### A survey of crystals that contain zinc in pursuit of a target degree of spin polarisation near the Fermi level

One at a time, 12 crystals that contain zinc are examined with LDA in Quantum ESPRESSO 7.5 to find a crystal whose degree of spin polarisation near the Fermi level comes to 11.3 %, within 1.0 %.

For each candidate, the mean atomic mass is available in advance, as shown here.

```
candidate           mean atomic mass (u)
Mn6ZnCuN2 (P4/mmm)                    49
MnZn2Ni (P4/mmm)                      61
MnZnTe2 (R3m)                         94
Mn6ZnInN2 (P4/mmm)                    54
ZnNiPd2 (Pmm2)                        84
MnZnTe2 (Pnnm)                        94
Mn6ZnGaN2 (Fm-3m)                     49
Mn6ZnAgN2 (P4/mmm)                    53
MnZn3 (Cu3Au type)                    63
NaMn6ZnN2 (P4/mmm)                    45
Mn6ZnAuN2 (P4/mmm)                    62
MnZn3Be3Co (P-4m2)                    42
```

Earlier results for crystals that contain zinc show that those with a higher mean atomic mass mostly also have a higher degree of spin polarisation near the Fermi level, and this guides the choice among the candidates.

The first calculation, for Mn6ZnGaN2, yields 17.4 %.

Too high, then. Moving to a lower mean atomic mass leads to MnZn3Be3Co (42 u), for which the calculation returns 11.8 %.

This crystal fulfils the requirement, and no further candidates need to be examined.